Calculations with r2SCAN in the unnamed code were used to find the share of Ni replaced by Ir that brings the lattice parameter c of Ni2SiGe (Pmm2) to 5.02 Å within 0.02 Å. Within this data set, the setting takes the values 0, 25, 50, 75 and 100 % only.

The first run, at 0 %, gives 4.72 Å.

An end setting was used first and its value is too low. Only one side is left to search, and 25 % comes next, with 4.84 Å.

The last step went in the right direction but not far enough, so the next run was made further on, at 75 %. It gives 5.11 Å.

A linear estimate based on the last two runs gives about 58 %. Of the available settings, 50 % is closest. It yields 5.02 Å.

With this result inside the tolerance, the search is complete. It required four runs.

Table of all runs, in order of execution:

<table>
<tr><th>share replaced (%)</th><th>c (Å)</th></tr>
<tr><td>0</td><td>4.72</td></tr>
<tr><td>25</td><td>4.84</td></tr>
<tr><td>75</td><td>5.11</td></tr>
<tr><td>50</td><td>5.02</td></tr>
</table>